## Selecting a crystal by minimum direct gap from crystals of three elements

Among 10 crystals of three elements, which one reaches a minimum direct gap of 8.706 eV within 0.200 eV? DD-r2SCANH calculations in VASP test one candidate at a time. The geometries used here had been relaxed with HSE06+D3.

The mean atomic mass of the candidates, known in advance, is listed below.

| candidate | structure | mean atomic mass (u) |
|---|---|---|
| Bi2TeSe2 | R-3m | 140.70 |
| AlSbCl6 | C2/m | 45.18 |
| AlSbI6 | C2/m | 113.77 |
| AlSbBr6 | C2/m | 78.52 |
| Bi2S2O | P4/nmm | 99.62 |
| Bi2Te2Se | R-3m | 150.43 |
| H2C7S6 | P-1 | 18.56 |
| AsOF | Cc | 36.64 |
| CSO | R3m | 20.02 |
| Ga8Se5S3 | P3m1 | 65.55 |

The search is guided by a trend seen in earlier results for crystals of three elements: where the mean atomic mass is higher, the minimum direct gap is mostly smaller.

The first candidate is Bi2S2O, with a minimum direct gap of 1.315 eV. To raise the result, a crystal with a lower mean atomic mass is taken: CSO (20.02 u). Its result is 8.831 eV. This is the crystal that was looked for, and the search stops here.